We are looking for a crystal with a formation energy of -0.2002 eV/atom, give or take 0.0200 eV/atom, among 12 crystals that contain antimony. Each candidate is calculated in turn with PBE+D3, using SIESTA. Earlier calculations give the following values of volume per atom for the candidates.

| candidate | structure | volume per atom (Å³) |
|---|---|---|
| In4SbAsP2 | Cm | 29.4 |
| Sb2SeSI2 | Pmc2_1 | 31.6 |
| Ga3In2Sb5 | C2 | 32.2 |
| BiSbTe3 | R3m | 34.2 |
| AlGaSbP | P3m1 | 25.0 |
| Al2SbAs | P3m1 | 26.7 |
| Ga3InSb4 | Amm2 | 31.3 |
| In5SbAs4 | Cm | 30.6 |
| In3Sb3Te5SeS3 | Cm | 28.7 |
| BiSbTe2Se | P2/m | 31.7 |
| SnPbSb2 | R3m | 41.6 |
| Sb2IBrO2 | P4mm | 22.1 |

Earlier results for crystals that contain antimony show that those with a larger volume per atom mostly have a higher formation energy, which guides the choice here. We begin with Sb2SeSI2. Its formation energy is calculated as -0.5552 eV/atom. Too low. Moving to a larger volume per atom, we try BiSbTe3 (34.2 Å³), which gives -0.1956 eV/atom. That matches the target of -0.2002 eV/atom. Search closed after two runs.